CdPbTeSe (Amm2): pressure required for a given volume per atom

We look for the pressure at which CdPbTeSe (Amm2) has a volume per atom of 27.41 Å³, within 0.20 Å³. The runs use PBEsol in VASP. The calculations are restricted to the settings 0, 2, 4 and 8 GPa.

The first run, at 8 GPa, gives 25.03 Å³. The current result is too low. It is known that pressure lowers the volume per atom. The search therefore moves to 4 GPa, which yields 26.48 Å³. A line through the last two points meets the target at about 1.4 GPa. The run at 2 GPa, the nearest setting, yields 27.43 Å³. The deviation from the target 27.41 Å³ is within the tolerance. The search ends here.